Determining the biaxial strain in the (110) plane needed for a given isotopically pure lattice thermal conductivity at 300 K of SiC (zinc blende)

We wish to determine the biaxial strain in the (110) plane that brings the isotopically pure lattice thermal conductivity at 300 K of SiC (zinc blende) to 478.7 W/(m K), to within 5.0 W/(m K). The calculations are made in the unnamed code with r2SCAN. In the present case, a calculation can be run at 0, +0.5, +1 and +1.5 % only.

To begin with, we try +0.5 %, and the result is 512.5 W/(m K).

The value is above the target, but one run alone does not show which way to move. A second run at +1.5 % yields 448.1 W/(m K).

If we draw a straight line through the last two runs, it meets the target at roughly +1.02 %. We therefore take the nearest available setting, +1 %, and obtain 480.9 W/(m K).

The value agrees with the target of 478.7 W/(m K) within the tolerance, which concludes the search after three runs.